## Finding the biaxial strain in the (001) plane at which K2MgH4 (I4/mmm) reaches the wanted maximum zone-centre phonon frequency without LO shift

At which biaxial strain in the (001) plane does the maximum zone-centre phonon frequency without LO shift of K2MgH4 (I4/mmm) come to 1175.9 cm⁻¹, within 10.0 cm⁻¹? We answer this with PBEsol calculations in VASP. The available settings are limited to 0, +1.2, +2.4 and +3.6 %.

We start at +2.4 % and obtain 1086.6 cm⁻¹. The value is too low. With one run the direction is unknown, so we try +1.2 %, which gives 1140.2 cm⁻¹. A straight line through the last two results meets the target at about +0.4 %, so we run at the nearest available setting, 0 %, and get 1197.3 cm⁻¹. The search ends without a match. Between the neighbouring settings 0 % and +1.2 % the result crosses 1175.9 cm⁻¹, but neither falls within tolerance. 0 % comes closest, with 1197.3 cm⁻¹, and a straight line between the two gives about +0.4 %.

The table lists every run above in the order it was made.

| strain (%) | max. phonon at Γ, no LO shift (cm⁻¹) |
|---|---|
| 2.4 | 1086.6 |
| 1.2 | 1140.2 |
| 0 | 1197.3 |